The target is a volume per atom of 9.75 Å³ ± 0.08 Å³ for Al2GaBN4 (Aem2). The share of Al replaced by Sc is varied, and each setting is evaluated with PBE in VASP 6.6.1. Only the settings 0, 25, 50, 75 and 100 % can be used for the runs.

The search was started at 0 %, where a value of 9.57 Å³ was obtained. A value that was too low was obtained with the first run, which used an extreme setting. Settings on one side only are left to be tried. 50 % was run next and yielded 10.25 Å³. As the results at 0 % and 50 % fall on either side of the target, 25 % was calculated next and gave 9.98 Å³. It was found that 9.75 Å³ falls between the results for 0 % and 25 %, which are neighbouring settings, while neither result is within the tolerance. The search was therefore ended without a match. 0 % is the closest, at 9.57 Å³. A linear estimate places the target at about 11 %.